The task is to find the thickness of a film with (11-20) faces at which LiGaSe2 (R3m) has a minimum direct gap of 0.9 eV, to within 0.1 eV. The calculations use PBE in VASP. Only the settings 4.1, 8.1, 12.2 and 16.2 Å are available for runs.

The search begins at 16.2 Å, with a result of 0.7 eV. The first result, taken at an end of the range, was too low. This leaves only one direction open. Running with 12.2 Å gives 0.9 eV. This falls within the tolerance. The search is complete after two runs.